Calculations with r2SCAN, run in GPAW, were used to find the pressure that brings the band gap of Sr2TiO4 (I4/mmm) to 2.54 eV, allowing a deviation of 0.01 eV. Calculations for this entry are available only at 0, 2, 4, 6 and 8 GPa.

The search begins at 0 GPa, where the result is 2.44 eV. The opening run sat at the end of the available range and fell short of the target. Only one direction is left to try, so 2 GPa follows, with a result of 2.47 eV.

Taking a straight line through the previous two runs, the target falls at about 6.7 GPa, and the closest setting that can be used, 6 GPa, produces 2.52 eV. A linear estimate from the last two results puts the target near 7.6 GPa, so the next run is at 8 GPa, the closest setting available, and gives 2.54 eV. This result lies within the tolerance, and the search ends.

All runs from the steps above are collected in the table below, kept in the order in which they were done.

```
pressure (GPa)  band gap (eV)
0                        2.44
2                        2.47
6                        2.52
8                        2.54
```